Calculations with PBE in the unnamed code are used to determine the biaxial strain in the (001) plane at which RhRu5 (Pmm2) has a volume per atom of 14.20 Å³, within 0.03 Å³. Runs can be carried out at -1, 0, +1 and +2 %, and at no other settings.

At 0 %, the initial calculation yields 13.80 Å³. It is known that stretching a crystal usually gives it more volume. With the current value too low, the search therefore continues at +2 %, where the result is 14.19 Å³. Since the target of 14.20 Å³ is met within the tolerance, the search stops here.